### Volume per atom of GaInS2 (P6_3mc) as a function of biaxial strain in the (0001) plane

Task: find the biaxial strain in the (0001) plane at which the volume per atom of GaInS2 (P6_3mc) reaches 24.876 Å³, within 0.080 Å³. Calculations with r2SCAN+D3(BJ) in VASP. Runs are available only at -1.5, 0, +1.5 and +3 %.

The first calculation, at 0 %, gives 23.827 Å³.

+3 % was chosen next because stretching a crystal usually gives it more volume and the value so far is too low. It gives 24.841 Å³. The result is close enough to 24.876 Å³. Search ends.